The task is to find, among 8 crystals of space group P6_3mc, one whose band gap is 3.3 eV to within 0.1 eV. Each candidate is calculated separately with optB88-vdW in SIESTA. The table below lists the formation energy of every candidate, taken from earlier calculations.

```
candidate  formation energy (eV/atom)
AlGa2P3                        -0.517
AlGa2As3                       -0.431
AlGa2N3                        -1.085
VAlO4                          -2.797
AlSbO4                         -1.674
MoN                            -0.815
Zn2SeS                         -0.828
NbSiC2                          0.060
```

The choice is guided by earlier results for crystals of space group P6_3mc, in which a higher formation energy mostly comes with a smaller band gap. For the first candidate, NbSiC2, the calculation gives 0.0 eV. This is too low, so the next candidate should have a lower formation energy: AlSbO4, with -1.674 eV/atom. It gives 2.1 eV. A linear estimate based on the last two results points to a formation energy of about -2.665 eV/atom. We take VAlO4, whose formation energy of -2.797 eV/atom is closest among those left, and get 3.3 eV. Since this result lies within the tolerance, this crystal is the one sought.